Here 8 crystals of space group R-3c that contain oxygen are searched for a volume per atom of 13.78 Å³, within 0.20 Å³, with one candidate at a time calculated by RPBE in SIESTA 5.4.2.

Already known for each candidate is the mean atomic mass, given in the following table.

| candidate | mean atomic mass (u) |
|---|---|
| Sc2O3 | 28 |
| In2O3 | 56 |
| Ti2O3 | 29 |
| AlGaO3 | 29 |
| Y2O3 | 45 |
| LaAlO3 | 43 |
| YAlO3 | 33 |
| Al2O3 | 20 |

Since earlier results for crystals of space group R-3c that contain oxygen show a higher mean atomic mass mostly going with a larger volume per atom, the candidates are chosen accordingly.

1. First comes AlGaO3, with a volume per atom of 9.69 Å³.
2. The value falls short, so the choice falls on a higher mean atomic mass: In2O3 (56 u) yields 13.88 Å³.

Since this is within the tolerance of the target value, this crystal is the one that was looked for, found after two runs.